Which of 12 crystals of space group R-3m has a band gap of 1.838 eV, within 0.100 eV? We calculate the band gap one candidate at a time with PBE0 in VASP. Before these calculations, PBE relaxes the crystal structures.

We start from the known mean atomic mass of all candidates:

```
candidate,mean atomic mass (u)
CsAuF2,92
Si3Ge3N8,30
V2O5,26
Si4Ge,37
Al4C3,21
Sn2SbBr,110
Rb2O,62
Cs2O,94
SnPbTe2,145
Pb2TeSe,155
ScInN2,47
CuAg3Br2Cl2,77
```

Earlier results for crystals of space group R-3m show that those with a higher mean atomic mass mostly have a smaller band gap. We use this to guide the choice.

A first calculation for ScInN2 yields 3.741 eV.

The value lies above the target, so the next candidate has a higher mean atomic mass: SnPbTe2 at 145 u, giving 1.303 eV.

Fitting a straight line to the last two results places the target at a mean atomic mass of about 123 u. Sn2SbBr, at 110 u, is the closest of those left, and its result is 0.637 eV.

The result for Sn2SbBr moves away from the target, against the rule of thumb, so the mean atomic mass is not all that counts. The search continues. Since the value is too low, we choose Rb2O, with a lower mean atomic mass of 62 u, and obtain 1.795 eV.

This meets the target 1.838 eV, so this crystal is the one we look for. The search ends after four runs.